The question was which of these 12 crystals with the zinc-blende structure reaches a volume per atom of 13.3 Å³, give or take 0.5 Å³. I worked through them one by one with PBEsol+D4 in VASP 6.6.1.

The mean atomic mass is already known for every candidate, and I list it below.

```
candidate  mean atomic mass (u)
ZnSe                         72
CdS                          72
BeTe                         68
GaF                          44
GaSb                         96
BN                           12
GaN                          42
NiSb                         90
BAs                          43
AuW                         190
GaP                          50
BP                           21
```

From what we already know about crystals with the zinc-blende structure, a larger volume per atom usually comes with a higher mean atomic mass. That guided the next pick. The first candidate was GaSb. Its volume per atom is 27.9 Å³. Too high. Next I took BN, whose mean atomic mass is lower (12 u), and got 5.8 Å³. A straight line through the last two results puts the target at a mean atomic mass of about 41 u. Of the crystals left, GaN comes nearest (42 u), and it gave 11.2 Å³. The last two points, on a straight line, suggest a mean atomic mass of about 54 u. Among those left, GaP is nearest with 50 u. It came out at 19.7 Å³. The result exceeded the target, and a candidate with a lower mean atomic mass was chosen, BAs at 43 u. This gave 13.4 Å³. So this is the crystal I was looking for, and I stopped after five runs.